### Determination of the pressure that gives Co4Si3Ge (R3) the required density

This section describes a search for the pressure that brings the density of Co4Si3Ge (R3) to 7.33 g/cm³, within 0.01 g/cm³. All runs use PBE in Quantum ESPRESSO 7.5. Runs can be carried out at 0, 2.5, 5 and 7.5 GPa only.

The search begins at 7.5 GPa, where the result is 7.49 g/cm³. At this stage the result is too high. It is known that pressure raises the density. The search therefore moves to 2.5 GPa, where the calculated value is 7.33 g/cm³. This is sufficiently close to 7.33 g/cm³, and the search concludes at this point.